For 13 crystals of space group P31m, the question is which one has a Debye temperature of 810 K, give or take 30 K. The Debye temperature of each candidate is calculated in turn with SevenNet-l3i5 in SevenNet 0.13.0.

Known values of mean atomic mass for all candidates are listed here.

| candidate | mean atomic mass (u) |
|---|---|
| PtPb2 | 203 |
| Ta2NbSi9C12 | 35 |
| Si6Ge5Sn | 54 |
| MgZn5O6 | 37 |
| MgZn2Cd3Te6 | 105 |
| Zr2TaSi9C12 | 32 |
| Sc6AsN5 | 35 |
| In6AsN5 | 69 |
| AlGa3In2N6 | 46 |
| Rb3As5O9 | 46 |
| Si5SnC6 | 28 |
| Tl3As5O9 | 67 |
| Al5GaN6 | 24 |

The choice of candidates follows a pattern seen in earlier results for crystals of space group P31m: a higher mean atomic mass mostly comes with a lower Debye temperature. The search begins with Zr2TaSi9C12, which gives 608 K. The result falls short of the target. Moving to a lower mean atomic mass, the next candidate is Al5GaN6 (24 u), which gives 821 K. The search ends here, since this crystal meets the target of 810 K.